Task: among 11 crystals that contain silicon, find one with an effective hole mass of 0.477 mₑ (tolerance 0.080 mₑ). Method: PBE, in GPAW 26.7.0, one candidate per run. Earlier calculations give the following values of minimum direct gap for the candidates.

```json
[
  {"candidate": "HfSi5N8", "structure": "Pm", "minimum direct gap (eV)": 3.0},
  {"candidate": "Hf2SiN4", "structure": "Cc", "minimum direct gap (eV)": 2.4},
  {"candidate": "HfSiO4", "structure": "Pmc2_1", "minimum direct gap (eV)": 5.1},
  {"candidate": "Zn4SiGeO8", "structure": "P3m1", "minimum direct gap (eV)": 1.8},
  {"candidate": "SiC", "structure": "wurtzite", "minimum direct gap (eV)": 3.9},
  {"candidate": "Zr2PdPtSiGe", "structure": "Pmm2", "minimum direct gap (eV)": 0.9},
  {"candidate": "Si3GeC2", "structure": "C222_1", "minimum direct gap (eV)": 0.3},
  {"candidate": "Si11Ge", "structure": "Pmm2", "minimum direct gap (eV)": 0.7},
  {"candidate": "HfSi2GeO8", "structure": "R3m", "minimum direct gap (eV)": 3.8},
  {"candidate": "SiGe7Sn2C10", "structure": "C2", "minimum direct gap (eV)": 1.5},
  {"candidate": "ZnSiAs2", "structure": "I-42d", "minimum direct gap (eV)": 0.9}
]
```

Trend for crystals that contain silicon from earlier results: larger minimum direct gap, mostly larger effective hole mass. The candidates are chosen accordingly.

Starting with Hf2SiN4, the effective hole mass comes out as 2.083 mₑ. Too high. Next candidate, smaller in minimum direct gap: Si3GeC2 (0.3 eV), with 0.370 mₑ. Estimate (straight line, last two results): minimum direct gap of 0.4 eV. Remaining candidate closest to it: Si11Ge, 0.7 eV. Result: 0.208 mₑ. Result for Si11Ge: further from the target, against expectation from minimum direct gap. The search continues nonetheless. Since the last result is too low, the next candidate has a larger minimum direct gap: Zr2PdPtSiGe, at 0.9 eV, giving 0.495 mₑ. The result matches the target 0.477 mₑ, so this is the crystal looked for. The search stops after four runs.